We want to find the pressure at which Sc2AlGaN4 (R3m) has a volume per atom of 10.05 Å³, give or take 0.02 Å³. To get there, we run PBE in VASP. We can only run it at 0, 3, 6 and 9 GPa, so those are the settings to pick from.

First try: 0 GPa, which gives 10.34 Å³.
So far the result is too high. The physics helps here: pressure lowers the volume per atom. Following that, we pick 6 GPa, which comes out at 10.06 Å³.
This is close enough to 10.05 Å³, within the tolerance, so the search is done after two runs.